Search among films with (11-20) faces for a target electron affinity

The question is which of 9 films with (11-20) faces has an electron affinity equal to 3.620 eV to within 0.080 eV. Candidates are calculated one after another with optB88-vdW, using CP2K. Structural relaxation was performed separately, with PBEsol. Values of band gap for all candidates are available from earlier calculations and are given in the table.

```json
[
  {"candidate": "Mg3P2(11-20)", "crystal structure": "P-3m1", "film": "12.4 Å", "band gap (eV)": 0.922},
  {"candidate": "Sc2Al3B5N10(11-20)", "crystal structure": "–", "film": "7 Å, Sc at the surface", "band gap (eV)": 1.914},
  {"candidate": "SiGe2Sn(11-20)", "crystal structure": "R3m", "film": "6.2 Å, H-capped", "band gap (eV)": 1.352},
  {"candidate": "SnC(11-20)", "crystal structure": "wurtzite", "film": "3.6 Å, H-capped", "band gap (eV)": 4.058},
  {"candidate": "LaYO3(11-20)", "crystal structure": "P3m1", "film": "7.6 Å", "band gap (eV)": 2.742},
  {"candidate": "Al3In2B5N10(11-20)", "crystal structure": "–", "film": "7 Å, In at the surface", "band gap (eV)": 0.701},
  {"candidate": "BaCaF4(11-20)", "crystal structure": "R-3m", "film": "8.3 Å", "band gap (eV)": 5.617},
  {"candidate": "Al2GaP3(11-20)", "crystal structure": "P3m1", "film": "3.9 Å", "band gap (eV)": 2.187},
  {"candidate": "LiNbO3(11-20)", "crystal structure": "R3c", "film": "5.1 Å", "band gap (eV)": 3.612}
]
```

In earlier results for films with (11-20) faces, crystals with a larger band gap mostly had a smaller electron affinity, and this is used to direct the search.

Candidate 1: LaYO3(11-20). Calculated electron affinity: 1.649 eV.

The value is too low. Al3In2B5N10(11-20), with its smaller band gap of 0.701 eV, is calculated next and yields 3.650 eV.

This crystal meets the criterion, which concludes the search.